To find a crystal with a maximum zone-centre phonon frequency without LO shift of 758.4 cm⁻¹ (within 8.0 cm⁻¹) among 10 crystals of space group P4mm that contain oxygen, I ran r2SCAN calculations in the unnamed code, one candidate after another. The table below gives the volume per atom for each candidate, taken from earlier calculations.

```
candidate,volume per atom (Å³)
MgTiO3,12.400
Mg2ZnCdO4,10.564
CsNbO3,18.060
HfTiPb2O6,13.565
CaTiO3,11.740
CaTi2PbO6,12.323
NaTi2BiO6,12.639
NaNbO3,12.472
ReMoO6,13.470
Ba2HfTiO6,13.797
```

Within crystals of space group P4mm that contain oxygen, earlier results point to a higher maximum zone-centre phonon frequency without LO shift for those with a larger volume per atom in most cases, so I used that as a guide. NaNbO3 was calculated first and gave a maximum zone-centre phonon frequency without LO shift of 674.6 cm⁻¹. The value falls short, which calls for a larger volume per atom. Ba2HfTiO6, with 13.797 Å³, gave 761.4 cm⁻¹. So this is the crystal in question, and the search ended after two runs.